The task is to find, among 9 germanium-doped crystals, one whose substitution energy is 3.77 eV to within 0.10 eV. Each candidate is calculated separately with PBE in VASP 6.6.1.

We begin from earlier calculations, which give the following distance to the site's neighbours for the candidates.

| candidate | crystal structure | defect | mean distance to neighbours (Å) |
|---|---|---|---|
| AlGa2SbP2 | P3m1 | Ge-doped, cell of 24 atoms | 2.4428 |
| SiO2 | P3_121 | Ge-doped, cell of 27 atoms | 1.7470 |
| AlNi | R-3m | Ge-doped, cell of 32 atoms | 2.6240 |
| RuSi | P2_13 | Ge-doped, cell of 32 atoms | 2.7570 |
| Al2Ga2SiO8 | C2/m | Ge-doped, cell of 26 atoms | 1.9049 |
| TlBi2 | P6/mmm | Ge-doped, cell of 36 atoms | 3.7001 |
| Al2GaInN4 | Pm | Ge-doped, cell of 32 atoms | 1.9333 |
| Ga2InAsP2 | I-4m2 | Ge-doped, cell of 30 atoms | 2.4535 |
| InCuO2 | R-3m | Ge-doped, cell of 28 atoms | 1.9833 |

The choice is guided by earlier results for germanium-doped crystals, in which a larger distance to the site's neighbours mostly comes with a lower substitution energy.

The first candidate is Ge-doped TlBi2, with a substitution energy of 1.00 eV. Since the value is too low, we choose Ge-doped AlGa2SbP2, whose distance to the site's neighbours is smaller, at 2.4428 Å. Its result is 0.99 eV. Contrary to expectation, the result for Ge-doped AlGa2SbP2 lies further from the target. The distance to the site's neighbours is only a rough guide, and we continue. To bring the value up, we pick a crystal whose distance to the site's neighbours is smaller: Ge-doped SiO2, at 1.7470 Å. The result is 3.71 eV. This is the crystal we were looking for, so the search ends here.